ZrHfTi2O8 (Pmm2): determination of the pressure that yields a specified density

The aim is to find the pressure at which the density of ZrHfTi2O8 (Pmm2) reaches 6.54 g/cm³, within 0.02 g/cm³. This is determined by calculations with MACE-MPA-0+D3(BJ) in MACE 0.3.16. No settings other than 0, 2.5, 5 and 7.5 GPa are accessible in the calculations.

The first run, at 0 GPa, gave 6.42 g/cm³. It is known that pressure raises the density. Because the current value is too low, 2.5 GPa was chosen next, and it yielded 6.54 g/cm³. With this result inside the tolerance, the search was concluded after two runs.